Which of 13 crystals that contain indium reaches a bulk modulus of 97 GPa, within 3 GPa? Candidates are calculated one after another with PBEsol in the unnamed code. Earlier calculations give the volume per atom for each candidate:

```
candidate	structure	volume per atom (Å³)
Ti2InCu	I4/mmm	16.0
AlInB2P4	Amm2	16.6
In6SbAs2P3	P31m	27.7
GaIn3AsP3	Pm	24.7
GaIn3Se4	Cmmm	23.6
Sc3Ga4InO12	C2/m	11.1
Ga3InAs4	Cm	24.0
AlGaIn4As4P2	P1	25.3
YInCu2	Heusler	17.5
Al2GaInB2Sb6	C2	25.8
Ga4In2As3P3	P1	23.0
Ga5InAs6	P3m1	23.6
Ti4AlInC2	P-6m2	14.1
```

In earlier results for crystals that contain indium, the volume per atom and the bulk modulus mostly move in opposite directions. A candidate with a larger volume per atom is therefore expected to have a lower bulk modulus.

AlGaIn4As4P2 is calculated first and gives 64 GPa. The value is too low. GaIn3Se4, whose volume per atom is smaller at 23.6 Å³, gives 53 GPa. GaIn3Se4 does not follow the rule of thumb. Its result moved away from the target, so volume per atom alone does not decide. YInCu2 follows, chosen for its smaller volume per atom of 17.5 Å³. Result: 98 GPa. With this result inside the tolerance, this crystal is the answer. The search ends.